# Tuning the volume per atom of Hf5SiN8 (I-4) by pressure

I need the pressure at which Hf5SiN8 (I-4) has a volume per atom of 12.74 Å³, with a tolerance of 0.04 Å³. To find it I ran PBE calculations in VASP 6.6.1 at several settings. My runs are limited to 0, 2, 4 and 8 GPa.

A first calculation at 0 GPa yields 13.13 Å³. It is known that pressure lowers the volume per atom. The value I have is too high, so I stepped to 2 GPa on the appropriate side and obtained 12.92 Å³.

From the last two runs, a linear estimate points to about 3.7 GPa, so I chose 4 GPa as the nearest available setting. It gives 12.72 Å³. This value is acceptable, and I stopped the search.